### Finding the biaxial strain in the (0001) plane that gives LaCuO2 (R-3m) the wanted band gap

Our goal here: a band gap of 2.356 eV for LaCuO2 (R-3m), within 0.010 eV, by choosing the right biaxial strain in the (0001) plane. All runs are done with PBE in the unnamed plane-wave code. Runs can only be done at the following settings: -1.5, -0.75, 0, +0.75 and +1.5 %.

The first run, at 0 %, gives 2.494 eV. That is too high. One run does not tell us which way to go, so we make a second run at -1.5 %, which gives 2.604 eV. The linear estimate from the last two runs is about +1.88 %. At +1.5 %, the nearest available setting, we get 2.355 eV. That falls within the tolerance, so the search is finished.